## How the isotropic strain must be set to reach the wanted pressure in GaSb (zinc blende)

Task: determine the isotropic strain for which the pressure of GaSb (zinc blende) equals -0.8 GPa to within 0.3 GPa, using LDA calculations in the unnamed code. Restrict the search to -3, -2.5, -2, -1.5, -1, -0.5, +0.5, +1, +1.5, +2, +2.5 and +3 %, since these are the only settings at which runs can be carried out.

At -2 % the result is 3.9 GPa. At present the value is too high. It is known that compressing the lattice raises the pressure, so the search moves to -1 %. This gives 1.8 GPa.

A straight line through the last two runs reaches the target at about +0.24 %. The nearest available setting is +0.5 %, which gives -0.8 GPa. This falls within the tolerance, which ends the search.